## HfTa2NbN4 (P-6m2): biaxial strain in the (0001) plane required for a given density

Calculations with PBEsol in VASP are used to find the biaxial strain in the (0001) plane at which the density of HfTa2NbN4 (P-6m2) equals 12.987 g/cm³ to within 0.030 g/cm³. The available settings are limited to 0, +1.2, +2.4 and +3.6 %, and no runs are possible in between.

Run 1 at +3.6 %: 12.788 g/cm³. The result so far is too low, and stretching a crystal usually lowers its density. On that basis the search continues with +1.2 %, which returns 13.217 g/cm³.

Fitting a straight line to the last two results puts the target near +2.5 %. A run at +2.4 %, the nearest available setting, yields 12.994 g/cm³. The search ends at +2.4 %, where the value is 12.994 g/cm³. Three runs were needed.